Picking a crystal from crystals that contain aluminium by its minimum direct gap

The task is to find, among 13 crystals that contain aluminium, one whose minimum direct gap is 0.707 eV, within 0.100 eV. Candidates are calculated one after another with PBEsol in the unnamed plane-wave code. For each candidate, the formation energy from earlier calculations is listed here.

| candidate | structure | formation energy (eV/atom) |
|---|---|---|
| MgAlPO5 | P2_1/c | -2.7670 |
| Sc2AlInO6 | R3 | -2.9345 |
| AlGa2InAsP3 | Cm | -0.3631 |
| InAlN2 | P-6m2 | -0.3730 |
| Ba2VAlO6 | Pmm2 | -2.8452 |
| AlGa3P2N2 | Cm | -0.4087 |
| SrZrAl2O6 | P4/mmm | -3.0259 |
| Al2SbAs | R3m | -0.2432 |
| LuScAl2O6 | I-42m | -3.2329 |
| GaAlAs2 | I-42d | -0.3739 |
| GaAlP2 | Ima2 | -0.4916 |
| Al5AsP4 | Imm2 | -0.5476 |
| Sc2AlIn2N5 | R3m | -0.9373 |

The choice is guided by earlier results for crystals that contain aluminium, where a higher formation energy mostly went along with a smaller minimum direct gap. For Al2SbAs, the first crystal calculated, the minimum direct gap is 0.593 eV. That's too low, so next is a crystal with a lower formation energy: InAlN2, at -0.3730 eV/atom. It gives 1.309 eV. That result is too high, so a crystal with a higher formation energy comes next: AlGa2InAsP3, whose formation energy is -0.3631 eV/atom. It gives 1.307 eV. The search ends here without a match. Going by the results so far and the rule that guided the search, the crystal we want should have a formation energy between -0.3631 eV/atom and -0.2432 eV/atom, but none of the untried candidates falls in that range. The closest result came from Al2SbAs, at 0.593 eV.